Among 11 crystals that contain sulfur, the one with an effective hole mass of 1.149 mₑ, within 0.040 mₑ, is sought. The effective hole mass is calculated for one candidate at a time with TASK in VASP 6.6.1. The structures used here were obtained from a previous relaxation with r2SCAN.

The band gap of each candidate, known from earlier calculations, is listed in the following table.

| candidate | band gap (eV) |
|---|---|
| Mg2Zn3TeS4 (R3m) | 1.657 |
| Ag2HgSnS4 (Ama2) | 0.420 |
| AlAuS2 (I-42d) | 2.025 |
| Cu4SiGeS6 (P1) | 1.111 |
| AlCdSbS (R3m) | 1.419 |
| TeSO6 (R-3) | 2.281 |
| Ga3InS6 (P1) | 3.084 |
| Cu2B2SeS3 (C2) | 2.169 |
| Sn2Se3S (C2) | 2.498 |
| Zn3Hg3Se2S4 (P3m1) | 1.272 |
| HfSnS4 (I-4) | 2.379 |

The choice of the next candidate was guided by earlier results for crystals that contain sulfur, according to which the effective hole mass mostly rises with the band gap.

The first candidate is Sn2Se3S, for which an effective hole mass of 0.710 mₑ is obtained.

Since the value is too low, the search moves to a larger band gap. For Ga3InS6, with 3.084 eV, 1.137 mₑ is obtained.

This is within the tolerance of the target, 1.149 mₑ, and this crystal is therefore identified as the one sought. The search ended after two runs.